Here's the question. At what thickness of a film with (110) faces does the surface energy of ScRu (CsCl type) reach 1.528 J/m², within 0.002 J/m²? We answer it with SevenNet-l3i5 calculations in SevenNet. We can't pick any setting we like. We can run at 4.5, 9.1, 13.6 and 18.2 Å, and only there.

Start with 9.1 Å. It comes out at 1.491 J/m².

We're below the target. Which way to move? One run can't say. So we try 13.6 Å, and get 1.525 J/m².

We're closer, but not there yet. Keep going, to 18.2 Å. That gives 1.529 J/m².

This one is within the tolerance. So we are finished. It took three runs.